The aim here is to find the pressure at which the volume per atom of In4BrCl3 (P4/mmm) reaches 26.1 Å³, within 0.2 Å³. Calculations with optB88-vdW in SIESTA provide the answer. Because runs can only be performed at 0, 1.5, 3 and 4.5 GPa, the question comes down to choosing among these settings.

To begin with, a run at 4.5 GPa gives 25.3 Å³. It is known that pressure lowers the volume per atom. Since the value found so far is too low, the search shifts accordingly to 3 GPa, where the result is 26.1 Å³. The result sits close enough to the target to count as a hit, and the search finishes after two runs.